Using r2SCAN in VASP 6.6.1, we look for the strain along [0001] under uniaxial stress at which Ta2Mo2CN3 (P3m1) reaches a transverse strain of -0.25 %, allowing a deviation of 0.03 %. Runs exist for -1, -0.5, +0.5 and +1 % and for no other settings, so the question has to be answered on this grid.

We start at +0.5 % and obtain -0.12 %. Our current result is too high. We know from physics that a crystal that is stretched in one direction usually shrinks across it. This points to +1 % as the next setting, and the calculation gives -0.24 %. The result therefore meets the target of -0.25 % within the tolerance, and we end the search.